This section asks which of 10 crystals that contain oxygen reaches a mean nearest-neighbour distance of 2.2658 Å, to within 0.0200 Å. Candidates are calculated one by one with PET-OMat-S in UPET 0.3.1.

Each candidate's mean atomic mass is already available. The values are given below.

```json
[
  {"candidate": "TiV3O8", "structure": "Cmmm", "mean atomic mass (u)": 27.4},
  {"candidate": "TaNbO5", "structure": "Cm", "mean atomic mass (u)": 50.6},
  {"candidate": "NbMo3O8", "structure": "P2/m", "mean atomic mass (u)": 42.4},
  {"candidate": "BaCrO2", "structure": "P4/mmm", "mean atomic mass (u)": 55.3},
  {"candidate": "Zr3SiO4", "structure": "Imm2", "mean atomic mass (u)": 45.7},
  {"candidate": "GeO2", "structure": "P3_221", "mean atomic mass (u)": 34.9},
  {"candidate": "NbO", "structure": "Pm-3m", "mean atomic mass (u)": 54.5},
  {"candidate": "Mg2ScVO6", "structure": "Cc", "mean atomic mass (u)": 24.1},
  {"candidate": "FeAgC2O6", "structure": "R-3", "mean atomic mass (u)": 28.4},
  {"candidate": "TaNbV2O10", "structure": "Amm2", "mean atomic mass (u)": 38.3}
]
```

Among crystals that contain oxygen, a higher mean atomic mass mostly goes with a larger mean nearest-neighbour distance, as earlier results show. The search uses this to choose the next candidate.

The search starts with TaNbO5, which gives 1.8969 Å. Since the result is too low, BaCrO2 is chosen next for its higher mean atomic mass of 55.3 u. It yields 2.2579 Å. This value is within the tolerance. The search thus ends after two runs with this crystal.